# Search among films with (110) faces for a given ionisation energy

Which of 12 films with (110) faces has an ionisation energy of 6.044 eV within 0.100 eV? Ionisation energy is calculated one candidate at a time with PBEsol in Quantum ESPRESSO. The mean nearest-neighbour distance of the candidates, from earlier calculations:

```
candidate      crystal structure    film  mean nearest-neighbour distance (Å)
Ba2YNbO6(110)              Fm-3m  11.9 Å                               2.1486
Mg2Si(110)          antifluorite  11.2 Å                               2.7033
BP(110)              zinc blende   9.6 Å                               1.9236
InN(110)             zinc blende  10.6 Å                               2.1146
Pb2SeS(110)               P4/mmm   9.0 Å                               2.9112
TiO2(110)               I4_1/amd   4.0 Å                               1.8231
RbAuO(110)                I4/mmm  20.9 Å                               2.2828
In2O3(110)                  C2/m   6.4 Å                               2.0579
In2Si2O7(110)               C2/m  10.4 Å                               1.7239
CdZnS2(110)                I-42d   7.9 Å                               2.3253
ZnCdTe2(110)               I-42d  11.1 Å                               2.6489
Y2Si2O7(110)                C2/m  10.7 Å                               1.7379
```

Among films with (110) faces, those with a larger mean nearest-neighbour distance have mostly had a lower ionisation energy in earlier results, which guides the search. ZnCdTe2(110) first. Its ionisation energy comes out as 5.197 eV. Since the target is undershot, the next candidate is CdZnS2(110), whose mean nearest-neighbour distance is smaller at 2.3253 Å, and it returns 6.033 eV. This crystal is the one looked for, and the search ends here.